# Finding the strain along [100] under uniaxial stress that gives AlGa3In2As6 (Cm) a target transverse strain

At which strain along [100] under uniaxial stress does the transverse strain of AlGa3In2As6 (Cm) reach 0.4 %, within 0.1 %? Calculations with PBEsol in VASP answer this. Calculations can only be carried out at the following settings: -2, -1, +1 and +2 %.

Starting at +2 %, we obtain -0.4 %. It is known that a crystal that is stretched in one direction usually shrinks across it. Since the value so far is too low, this points the search toward -1 %, and that setting gives 0.2 %. A straight line through the last two runs reaches the target at about -2.0 %. The nearest available setting is -2 %, which gives 0.5 %. This meets the target of 0.4 % within the tolerance, and the search ends.